### Screening crystals that contain phosphorus for a target density

Candidates come from a set of 15 crystals that contain phosphorus, and r2SCAN calculations in VASP 6.6.1 give the density of each in turn until one reaches 5.47 g/cm³, within 0.10 g/cm³. The table below lists the known mean atomic mass for every candidate.

```
candidate    structure  mean atomic mass (u)
B4AsP3           P-43m                  26.4
Sn3P4            P-43m                  68.6
CuGeP2           I-42d                  49.5
Zn3AsP            Cmme                  60.4
Ga6As4PN            Pm                  63.6
In5Sb2As2P         R3m                  99.8
AlGa2PN2         I-4m2                  37.6
AlIn3SbAsP2       Ima2                  78.8
B5Sb2AsP2          R3m                  43.4
B3PN2             P3m1                  15.2
B3AsP2          Cmc2_1                  28.2
In2BiP           P-4m2                 117.4
Al3InAs2P2       P-4m2                  50.9
TaNbMo2P4         Pmm2                  73.7
Cd2SiSnP4          I-4                  61.9
```

For crystals that contain phosphorus, earlier results indicate that the mean atomic mass and the density mostly rise together. The search therefore picks candidates by their mean atomic mass.

1. We start with B3AsP2, which gives 3.81 g/cm³.
2. Too low, so we turn to Sn3P4, whose mean atomic mass of 68.6 u is higher. It gives 4.51 g/cm³.
3. To bring the result up toward the target, we choose a higher mean atomic mass: AlIn3SbAsP2 with 78.8 u, giving 4.81 g/cm³.
4. From a straight line through the two latest points, the target lies at a mean atomic mass of about 101.2 u. Among the rest, In5Sb2As2P with 99.8 u is closest. It returns 5.43 g/cm³.

This meets the target of 5.47 g/cm³, and the search stops after four runs.